The aim is to find, among 8 crystals of space group Cmmm that contain oxygen, one with a maximum atomic spin moment of 2.58 μB, within 0.05 μB. Candidates are calculated one by one with LDA in VASP.

Previously calculated density of states near the Fermi level for each candidate:

```
candidate  DOS within 0.2 eV of the Fermi level (states/eV per atom)
VMnO4                                                           0.52
MnGeO4                                                          0.10
MoSnO4                                                          0.49
TiVO4                                                           0.49
MnMoO4                                                          0.50
VCrO4                                                           0.44
VFeO4                                                           0.74
CoPt3O6                                                         0.32
```

Trend from earlier results, limited to crystals of space group Cmmm that contain oxygen: higher density of states near the Fermi level, mostly smaller maximum atomic spin moment. Candidates are picked accordingly.

1. Run 1 is MnMoO4. Its maximum atomic spin moment is 2.13 μB.
2. The value is below the target, so CoPt3O6 comes next. Its density of states near the Fermi level, 0.32 states/eV per atom, is lower, and its result is 2.45 μB.
3. This is too low, so the next candidate has a lower density of states near the Fermi level: MnGeO4, with 0.10 states/eV per atom. It gives 2.57 μB.

This crystal meets the criterion, so no further candidates are checked.